The task is to find the biaxial strain in the (11-20) plane that gives LaYO3 (P3m1) a maximum zone-centre phonon frequency without LO shift of 490.8 cm⁻¹, to within 1.0 cm⁻¹. The runs use PBE in VASP. Calculations are available only at the following settings: -3.6, -2.4, -1.2 and 0 %.

The first run, at 0 %, gives 478.7 cm⁻¹. Starting at an extreme setting gave a value below the target. The remaining candidates therefore all lie on one side, and -2.4 % is tried next. The result is 491.3 cm⁻¹. With this value inside the tolerance, no further runs are needed. The runs, interpolated, give about -2.30 % as the setting for exactly 490.8 cm⁻¹.